**Finding the thickness of a film with (111) faces at which Cu2O (Pn-3m) reaches a target band gap**

Goal: find the thickness of a film with (111) faces that gives Cu2O (Pn-3m) a band gap of 0.479 eV, to within 0.010 eV. Method: PBE in CP2K. Before these calculations, the structures had been relaxed with PBEsol. Only 4.9, 7.3, 9.8 and 12.2 Å can be used as settings.

The search begins at 4.9 Å, where the value is 0.766 eV. The first run used the setting at one end of the range, and its value came out too high. Only settings on one side remain, so 9.8 Å is next. It gives 0.531 eV. The last step went the right way, but not far enough. So we go further, to 12.2 Å. This gives 0.473 eV. That is close enough to 0.479 eV. We stop here.